## Screening crystals that contain sodium for a given band gap

Which of these 10 crystals that contain sodium comes to a band gap of 5.197 eV, within 0.200 eV? Each is calculated in turn with HSE06 using the unnamed code. A relaxation with PBEsol preceded these calculations and fixed the structures. The candidates and their known mean atomic masses are as follows.

| candidate | structure | mean atomic mass (u) |
|---|---|---|
| Na6WGeO8 | P2 | 32.7 |
| NaAgSe | P4/nmm | 69.9 |
| NaGeI3 | cubic perovskite | 95.3 |
| NaLaHf2O6 | P4/mmm | 61.5 |
| NaLaZr2O6 | P4/mmm | 44.0 |
| Na2TiO3 | C2/c | 23.6 |
| Na8Ti3SnO12 | C2 | 26.6 |
| NaSnP | P4/nmm | 57.6 |
| Na2SnO3 | C2/c | 35.4 |
| NaAuO | Cmme | 78.7 |

For crystals that contain sodium, previous calculations show a trend: as the mean atomic mass rises, the band gap mostly falls. A higher mean atomic mass therefore suggests a smaller band gap.

The first candidate is Na2SnO3, with a band gap of 4.328 eV.

This is too low, so a crystal with a lower mean atomic mass is next: Na8Ti3SnO12, with 26.6 u. It gives 4.676 eV.

Too low. The next candidate should have a lower mean atomic mass, so we take Na2TiO3 (23.6 u). Its result is 5.043 eV.

Na2TiO3 meets the target with 5.043 eV, after three runs.